The question addressed is at which share of S replaced by Se the mean nearest-neighbour distance of LuS (rock salt) comes to 2.739 Å, within 0.007 Å. It is answered with PET-OMAD-S calculations in UPET. Runs are restricted to 0, 25, 50, 75 and 100 %.

At 0 %, a value of 2.657 Å is obtained in the first run. 25 % was chosen next and gave 2.702 Å. It was selected because the first run, made at an extreme setting, gave a value that was too low, which leaves only the settings on one side. A linear estimate from the last two runs places the target at about 46 %. The run is made at 50 %, the nearest available setting, and gives 2.735 Å. This lies within the tolerance of the target, and the search is stopped here.